Exercise: at which pressure does the effective electron mass of CuBiI2Br2 (P2/m) reach 0.53 mₑ, within 0.01 mₑ? Calculations with r2SCAN+rVV10 in VASP answer this. The geometries come from an earlier relaxation with another method, PBE+D3(BJ). We may compute the crystal at 0, 3, 4.5 and 6 GPa and at no other setting.

The first run, at 3 GPa, gives 0.40 mₑ.

One run below the target fixes no direction, so a second is made at 0 GPa, giving 0.53 mₑ. This matches 0.53 mₑ within the tolerance, which ends the search.